# The minimum direct gap of BaTiO3 (R3m) as a function of the biaxial strain in the (0001) plane

For BaTiO3 (R3m), the goal is a minimum direct gap of 3.8 eV within 0.1 eV, and r2SCANh calculations in VASP are used to find the biaxial strain in the (0001) plane that achieves it. All structures had previously been relaxed with PBE, a different method from the one used for the properties. Only the settings -2.4, -1.2, 0, +1.2 and +2.4 % were available for the calculations, and any answer must be drawn from them.

The first run, at +2.4 %, gives 4.4 eV. With the first run at a limit of the range and its value too high, the search could move in one direction only. It turned next to 0 %, and the result was 4.2 eV. Since the last change was in the right direction but too small, we go further to -1.2 % and obtain 4.1 eV. The previous step moved toward the target without reaching it, so we continue to -2.4 %, which yields 3.8 eV. The value is therefore acceptable, and the search concludes after four runs in total.